## Determination of the pressure at which Pt2Si (I4/mmm) attains a specified mean nearest-neighbour distance

The aim is a mean nearest-neighbour distance of 2.4877 Å (tolerance 0.0010 Å) for Pt2Si (I4/mmm), to be reached by adjusting the pressure. All runs are carried out with CP2K 2026.2 at the optB88-vdW level. Runs are limited to the following settings: 0, 2.5, 5 and 7.5 GPa.

A first calculation is made at 7.5 GPa, with the result 2.4684 Å.

A value that is too low has been obtained up to this point. Given that pressure usually brings the atoms closer together, the next run is made at 2.5 GPa. The result is 2.4873 Å.

The result agrees with the target, 2.4877 Å, to within the tolerance. The search is therefore stopped.